Which of these 11 crystals of 5 elements has a formation energy of -3.23 eV/atom, within 0.10 eV/atom? To find out, I calculate the formation energy for one candidate at a time with PBE in VASP 6.6.1. The table below gives the known mean atomic mass of each candidate.

| candidate | structure | mean atomic mass (u) |
|---|---|---|
| SrCaHfBiO6 | F-43m | 61.12 |
| ZnHg2PbTe2S2 | P3m1 | 124.13 |
| HfSiGeSnO8 | Cm | 43.83 |
| AlGaInSbAs2 | Pmn2_1 | 80.52 |
| AlGaIn3Sb3N2 | Cm | 83.45 |
| YScAl2In4N8 | Fmm2 | 47.45 |
| BaSrHfTiO6 | F-43m | 54.73 |
| ZrHfTiSiO8 | I-4m2 | 39.47 |
| CaZrRuPbO6 | F-43m | 53.56 |
| BaSrCrBiSe6 | F-43m | 95.98 |
| La2Ga2SbAsP2 | Pmm2 | 84.49 |

In earlier results for crystals of 5 elements, the ones with a higher mean atomic mass were mostly also the ones with a higher formation energy, and that guided the order of the search.

1. First came ZnHg2PbTe2S2. Its formation energy came out at -0.23 eV/atom.
2. The result lies above the target. The next candidate was SrCaHfBiO6, with a lower mean atomic mass of 61.12 u, and it gave -2.41 eV/atom.
3. The value is too high, so the next choice was HfSiGeSnO8, whose mean atomic mass is lower at 43.83 u. It came out at -2.27 eV/atom.
4. Here the rule of thumb failed: HfSiGeSnO8 moved the result away from the target. Other things besides the mean atomic mass play a part, and the search went on. Since the result is above the target, I moved to a lower mean atomic mass and took ZrHfTiSiO8 (39.47 u), which gave -3.18 eV/atom.

Since that is close enough to -3.23 eV/atom, this crystal is the one the search was meant to find, and the search ends after four runs.